Mean nearest-neighbour distance of BaGa2As2 (P2_1/c) as a function of biaxial strain in the (010) plane

The question is at which biaxial strain in the (010) plane the mean nearest-neighbour distance of BaGa2As2 (P2_1/c) reaches 2.6094 Å, within 0.0030 Å. I answered it with PBEsol calculations in GPAW 26.7.0. The runs are limited to -4.5, -3, -1.5 and 0 %.

Starting at -1.5 %, I got 2.6474 Å.

The current value is too high. The relevant fact here is that stretching a crystal usually moves its atoms apart. Following it, the next setting is -3 %. That run gives 2.6272 Å.

A straight line through the last two runs reaches the target at about -4.3 %. The nearest available setting is -4.5 %, which gives 2.6080 Å.

That result meets the target within the tolerance. No further runs are needed.